The goal is to find the biaxial strain in the (001) plane at which the volume per atom for W3MoO12 (Pmm2) comes to 14.165 Å³, within 0.020 Å³. I ran PET-MAD-S 1.6 calculations in UPET at several settings. For reference, the setup only allows runs at 0, +0.75, +1.5 and +2.25 %.

Starting at 0 %, the result is 13.972 Å³. The value so far is too low. Since stretching a crystal usually gives it more volume, the next setting to try is +1.5 %, which gave 14.166 Å³. This one is inside the tolerance, which ends the search. For exactly 14.165 Å³, interpolation between runs gives a setting of about +1.492 %.